## Searching films with (100) faces for a target ionisation energy

We look among 14 films with (100) faces for one with an ionisation energy of 5.089 eV, to within 0.100 eV. Each candidate is calculated separately with PBEsol in GPAW 26.7.0.

For each candidate we already have the band gap from previous calculations, as listed here:

```
candidate       crystal structure             film  band gap (eV)
Te8Se(100)                     C2           14.8 Å           0.51
MgTa2O6(100)             P4_2/mnm            9.5 Å           3.32
AgP2(100)                  P2_1/c           11.3 Å           0.99
MgCdF4(100)                  Cmmm           13.9 Å           3.07
Si3GeSn2(100)                Imm2  6.2 Å, H-capped           0.99
Al2Ga3Sb5(100)               Imm2            4.3 Å           1.15
HfTiO4(100)                Pmn2_1            7.8 Å           3.94
Cd2SeS(100)                Pmn2_1            4.2 Å           1.98
Ge(100)                  P4_32_12  5.9 Å, H-capped           1.25
LaBiSe2O(100)              P4/nmm            8.2 Å           0.74
GaInS2(100)                Pmn2_1            3.8 Å           1.13
Al2O3(100)                   C2/m           17.3 Å           4.27
Al2InAsP2(100)               Imm2            4.0 Å           1.93
In5BiSb4(100)                Imm2            9.3 Å           0.62
```

In earlier results for films with (100) faces, candidates with a larger band gap mostly showed a higher ionisation energy. That trend guides the selection here.

The calculation for Te8Se(100), our first candidate, returns 4.727 eV.

Since the value is too low, the next choice is LaBiSe2O(100), whose band gap of 0.74 eV is larger. It yields 4.970 eV.

The result falls short, so we pick AgP2(100), with a larger band gap of 0.99 eV. Its result is 4.052 eV.

The result for AgP2(100) moved away from the target, against the rule of thumb, so band gap is not all that counts. The search continues. Since the value is too low, the next choice is Cd2SeS(100), whose band gap of 1.98 eV is larger. It yields 5.829 eV.

The last two results, joined by a straight line, indicate a band gap of about 1.57 eV. The next candidate is therefore Ge(100), whose band gap of 1.25 eV is closest, and the calculation gives 5.114 eV.

That result is within the tolerance, so this crystal is the one sought.